### A target work function among films that contain tungsten

There are 9 films that contain tungsten to choose from. We want one whose work function is 4.7 eV, within 0.1 eV, and we calculate one candidate at a time with r2SCAN in VASP 6.6.1. Earlier calculations give the mean nearest-neighbour distance of each candidate. The table below lists these values.

```
candidate       crystal structure    film  mean nearest-neighbour distance (Å)
W3Mo2(001)                   C2/m   5.0 Å                               2.5958
W3Mo2Si10(001)               Fmmm  11.3 Å                               2.5394
HfWO4(010)                   Cmmm  13.9 Å                               1.9950
AuW(110)                CsCl type  13.6 Å                               2.7456
NbW4(110)                  I4/mmm   6.7 Å                               2.6899
WN(11-20)                 WC type   7.1 Å                               2.1353
TaW(100)                     Cmmm   4.8 Å                               2.6424
WMo(001)                     Imma  17.8 Å                               2.7010
ZrWSi2(010)                Pmc2_1  14.9 Å                               2.4874
```

Among films that contain tungsten, a larger mean nearest-neighbour distance has mostly gone with a larger work function in earlier results. This helps us decide which candidate to try. We begin with HfWO4(010). Its work function comes out as 3.2 eV. The result falls short of the target. So we look for a larger mean nearest-neighbour distance and take W3Mo2(001), with 2.5958 Å. Its result is 3.8 eV. That is too low, so next we pick a crystal with a larger mean nearest-neighbour distance: AuW(110), at 2.7456 Å. It gives 5.0 eV. A linear estimate from the last two results points to a mean nearest-neighbour distance of about 2.7082 Å. Among the remaining crystals, WMo(001) is closest at 2.7010 Å, and it yields 4.7 eV. That value is near enough to the target, and we stop here with this crystal.